Goal: pick, from 9 films that contain chlorine, a crystal with an ionisation energy of 6.67 eV within 0.08 eV. The ionisation energy comes from SCAN runs in VASP, one candidate at a time. We relax all structures with PBEsol before these calculations. Earlier calculations supply the band gap for every candidate. The table collects these values.

| candidate | crystal structure | film | band gap (eV) |
|---|---|---|---|
| Mg3H2Cl4(100) | – | 7 Å, Cl at the surface | 5.0 |
| Mg2AsCl(11-20) | R3m | 6.5 Å | 1.0 |
| RbGeCl3(100) | P2_1/m | 5.5 Å | 4.3 |
| KTlCl2(10-10) | P-3m1 | 15.0 Å | 4.1 |
| Rb2PdCl6(111) | Fm-3m | 22.7 Å | 1.6 |
| Na4H2ICl(11-20) | – | 7 Å, I at the surface | 3.9 |
| LiInAsCl(11-20) | R3m | 8.4 Å | 1.9 |
| Mg3H2I2Cl2(100) | – | 7 Å, I at the surface | 2.9 |
| Na2HCl(11-20) | – | 7 Å, Cl at the surface | 3.9 |

Within films that contain chlorine, a larger band gap mostly means a higher ionisation energy, as earlier results show. This trend steers the selection.

The first candidate is Na4H2ICl(11-20), with an ionisation energy of 5.55 eV.

The value undershoots, so we select Mg3H2Cl4(100), whose band gap of 5.0 eV is larger. This gives 7.78 eV.

A straight line through the last two results puts the target at a band gap of about 4.5 eV. The closest remaining candidate is RbGeCl3(100), at 4.3 eV, and it gives 6.62 eV.

This crystal satisfies the target of 6.67 eV within the tolerance, and the search closes after three runs.